We search 11 crystals that contain germanium for a band gap of 1.090 eV, within 0.200 eV, using G0W0@PBE calculations in VASP, one candidate after another. Before these calculations, the structures had been relaxed with another method, PBEsol. Known in advance is the mean atomic mass of each candidate, as listed here:

```
candidate,structure,mean atomic mass (u)
ZrGeO4,P4/nbm,37.98
Ti2GeSnO8,P-1,34.59
Si5Ge3,P3m1,44.79
Si2Ge,I-4m2,42.93
KSrGeO3F,P-6m2,38.05
Si3Ge,P3m1,39.22
GeSnTe2,Cm,111.63
ScTaSiGeO8,I-4m2,37.88
Si2GePbO8,C2/m,38.67
CaMgGe,half-Heusler,45.67
HfSi2GeO8,Pm,36.27
```

Among crystals that contain germanium, earlier results show that a higher mean atomic mass mostly goes with a smaller band gap. We use this to choose the next candidate.

1. As a first candidate, ZrGeO4 gives 5.223 eV.
2. With the value above the target, GeSnTe2 is chosen for its higher mean atomic mass of 111.63 u. It yields 0.339 eV.
3. Too low. A lower mean atomic mass is needed, so CaMgGe (45.67 u) is next, giving 1.053 eV.

This crystal matches the target of 1.090 eV within the tolerance, so it is the one we were looking for.